## Finding the biaxial strain in the (001) plane at which Cs2LiSbI6 (Fm-3m) reaches a target strain normal to the plane

We want the biaxial strain in the (001) plane at which Cs2LiSbI6 (Fm-3m) has a strain normal to the plane of 0.5 %. A tolerance of 0.1 % is allowed. The runs use PBEsol in the unnamed plane-wave code. Only -1.5, -0.75, +0.75 and +1.5 % can be used as settings.

Starting at +1.5 % gives -1.0 %. The current result is too low. We know that a crystal that is stretched in a plane usually gets thinner across it. So we move to -0.75 %. The result there is 0.5 %. This meets the target of 0.5 %. The search took two runs.